Searching crystals that contain tellurium for a crystal with a chosen minimum direct gap

Among 8 crystals that contain tellurium, the search looks for one whose minimum direct gap comes to 0.703 eV, give or take 0.050 eV, calculating candidates one by one with revPBE+D3(BJ) in Quantum ESPRESSO. The structures themselves were not optimized in this step but had already been relaxed with PBE+D3(BJ).

What is known beforehand is the mean atomic mass of each crystal, listed in the table below.

| candidate | structure | mean atomic mass (u) |
|---|---|---|
| Bi4Te3S3 | R3m | 131.49 |
| HgPbTe2 | R3m | 165.75 |
| InTe | R3m | 121.21 |
| TeO2 | Pbca | 53.20 |
| Bi2Te3 | R-3m | 160.15 |
| Bi3SbTe6 | R3m | 151.43 |
| Ga4TeSe2S | P3m1 | 74.56 |
| ZnBeTeSe | Pmm2 | 70.24 |

Earlier results for crystals that contain tellurium offer a useful guide: among them, a higher mean atomic mass mostly goes with a smaller minimum direct gap. That pattern shapes the choice of which candidate to try. The search starts with Bi2Te3, which gives 0.286 eV. The value lies below the target. A lower mean atomic mass is needed, and Bi4Te3S3, with 131.49 u, gives 0.317 eV. That is too low, so the next candidate should have a lower mean atomic mass: InTe, with 121.21 u. It gives 0.305 eV. Against expectation, InTe takes the value away from the target. The mean atomic mass alone cannot decide the matter, and the search goes on. Since the value is below the target, the search moves to a crystal with a lower mean atomic mass, namely Ga4TeSe2S (74.56 u), which gives 0.680 eV. That is within the tolerance, so this crystal is the one the search was looking for, found after four runs.